For AlP (zinc blende), the aim was to find the share of Al replaced by In at which the density reaches 4.6 g/cm³, to within 0.1 g/cm³. The calculations were made with PBE in Quantum ESPRESSO. Runs are possible only at the following settings: 0, 25, 50, 75 and 100 %.

At 25 %, the first calculation gave 3.0 g/cm³. The result is too low, but a single run cannot indicate the direction. A second run at 50 % gave 3.6 g/cm³. The last two runs, joined by a straight line, suggest about 92 %. At 100 %, the nearest setting available, the result was 4.6 g/cm³. With this result the target is met within the tolerance, after three runs.